The question is which share of Si replaced by Sn brings the lattice parameter c of Si3Ge3N8 (Pm) to 8.452 Å, within 0.040 Å. Calculations with PBE in VASP answer it. Runs are possible only at 0, 33.3, 66.7 and 100 %.

Run one is at 33.3 %. It gives 8.052 Å. That is too low. The direction is not yet clear, so a second run follows at 66.7 %. It gives 8.443 Å. This meets the target of 8.452 Å within the tolerance. The search stops after two runs.